Finding the pressure that gives Zr2Ni (I4/mcm) a desired mean nearest-neighbour distance

At which pressure does the mean nearest-neighbour distance of Zr2Ni (I4/mcm) come to 2.6682 Å, within a tolerance of 0.0020 Å? To answer this, a series of EAM calculations was run in LAMMPS. Calculations are available only at 0, 1.5, 3 and 4.5 GPa, so the answer can be given only in terms of these settings.

The first run, at 3 GPa, gives 2.6644 Å.
The present value is too low. Given that pressure usually brings the atoms closer together, the appropriate step is towards 1.5 GPa, and the run at that setting returned 2.6745 Å.
At this point the search stops without success. The results for 1.5 GPa and 3 GPa enclose the target of 2.6682 Å, yet these neighbouring settings both miss the tolerance. Of the two, 3 GPa comes closest with 2.6644 Å, and a linear estimate between them puts the target at approximately 2.4 GPa.